At what share of Cl replaced by Br does the density of Y2PCl3 (P4/mmm) come to 4.1 g/cm³, within 0.1 g/cm³? To answer this, we ran calculations with PBEsol in Quantum ESPRESSO at a sequence of settings. The set of settings we were able to run comprises 0, 33.3, 66.7 and 100 % and nothing else.

A first run at 33.3 % yielded 3.7 g/cm³. Since the value was below the target and one run alone gave no indication of direction, we tried 100 % next and obtained 4.3 g/cm³. A straight line through the last two runs reaches the target at about 78 %. The nearest available setting is 66.7 %, and the run there gave 4.1 g/cm³. That is close enough to the target of 4.1 g/cm³, and no further runs were needed.